# Looking for the share of Si replaced by Hf that gives Si2GeSnO8 (Imm2) the wanted mean nearest-neighbour distance

Goal for Si2GeSnO8 (Imm2): find the share of Si replaced by Hf at which its mean nearest-neighbour distance reaches 1.97 Å, within 0.01 Å. We calculate this with r2SCAN in the unnamed code. The available settings are limited to 0, 25, 50, 75 and 100 %, and the answer must be sought among these.

We started at 25 % and got 1.83 Å. That falls short, but one run isn't enough to pick a direction. At 50 % we get 1.86 Å. Still not there, though the direction is right. At 75 % we get 1.92 Å. Drawing a straight line through the last two points puts the target near 96 %. So next is 100 %: 1.97 Å. This falls within the tolerance of the target, and the search ends after four runs.

To keep track, the runs just described are listed here in the order they were made.

| share replaced (%) | mean nearest-neighbour distance (Å) |
|---|---|
| 25 | 1.83 |
| 50 | 1.86 |
| 75 | 1.92 |
| 100 | 1.97 |